We want the mean nearest-neighbour distance of Al4As2PN (Cm) to come to 2.184 Å, within 0.002 Å, and ask which biaxial strain in the (001) plane achieves this. The answer comes from PBEsol calculations in VASP 6.6.1. The choice is restricted to -3, -1.5, 0, +1.5 and +3 %, since these are the only settings at which a run can be made.

The first run, at -1.5 %, gives 2.158 Å. So far the value is too low. Physics gives a clear hint here: stretching a crystal usually moves its atoms apart. Following that hint, we move to 0 % and obtain 2.166 Å. Drawing a straight line through the last two results, we expect the target at roughly +3.4 %. We run at +3 %, the closest available setting, and obtain 2.183 Å. The search is finished, since this value is close enough to 2.184 Å. It took three runs.